## TaMoTe2S2 (P3m1): lattice parameter c controlled by pressure

A series of PBE+D3(BJ) calculations with VASP 6.6.1 was used to identify the pressure at which the lattice parameter c of TaMoTe2S2 (P3m1) comes to 12.76 Å, within 0.02 Å. Calculations are available only at the following settings: 0, 1, 2 and 3 GPa.

The first run, at 2 GPa, gives 12.51 Å. It is known that pressure usually shortens the lattice parameters. As the value so far was too low, the search moved to 1 GPa, where the result was 12.62 Å. From a linear estimate based on the last two runs, the target should be reached near -0.3 GPa. The run at 0 GPa, the nearest available setting, gives 12.75 Å. This lies within the tolerance of the target value, and the search therefore stops here.

The calculations described above are listed in the following table in the order in which they were performed.

```
pressure (GPa)  c (Å)
2               12.51
1               12.62
0               12.75
```